Here the task is to pick, out of 14 crystals of space group Cm, one whose maximum zone-centre phonon frequency without LO shift is 376 cm⁻¹, within 20 cm⁻¹. Each candidate is run separately with PET-MAD-S 1.6 in UPET 0.3.1.

Here is the bulk modulus for each candidate, taken from earlier calculations:

```json
[
  {"candidate": "Ge3TeSeS", "bulk modulus (GPa)": 27.7},
  {"candidate": "LuTa2AlSe8", "bulk modulus (GPa)": 54.5},
  {"candidate": "AlGa2In3N6", "bulk modulus (GPa)": 165.1},
  {"candidate": "AlGa3Sb3P", "bulk modulus (GPa)": 54.3},
  {"candidate": "Hf2Ti2SeS7", "bulk modulus (GPa)": 47.2},
  {"candidate": "Al3B5As4N4", "bulk modulus (GPa)": 73.8},
  {"candidate": "Ga5SbAs4", "bulk modulus (GPa)": 59.8},
  {"candidate": "Zr5HfN6", "bulk modulus (GPa)": 239.0},
  {"candidate": "Si7Ge5", "bulk modulus (GPa)": 80.0},
  {"candidate": "Cd10TeSe8S", "bulk modulus (GPa)": 47.4},
  {"candidate": "Sc5InN6", "bulk modulus (GPa)": 153.7},
  {"candidate": "Si4GeC", "bulk modulus (GPa)": 109.0},
  {"candidate": "Ga2In4As3N3", "bulk modulus (GPa)": 90.8},
  {"candidate": "NbMoAs4", "bulk modulus (GPa)": 119.4}
]
```

Going by earlier results for crystals of space group Cm, those with a higher bulk modulus mostly have a higher maximum zone-centre phonon frequency without LO shift. This guides which one to try.

1. Starting with Ga2In4As3N3, the result is 514 cm⁻¹.
2. To bring the value down, Al3B5As4N4 is next, as its bulk modulus is lower (73.8 GPa). The result is 1475 cm⁻¹.
3. That moved away from the target for Al3B5As4N4, so the rule based on bulk modulus clearly has limits. With the last result too high, Ge3TeSeS follows (bulk modulus 27.7 GPa, which is lower), and it gives 245 cm⁻¹.
4. Drawing a straight line through the last two points, the target sits near a bulk modulus of 32.6 GPa. The closest remaining candidate is Hf2Ti2SeS7 at 47.2 GPa, which gives 362 cm⁻¹.

With that, the search is over, since this crystal meets the target within tolerance.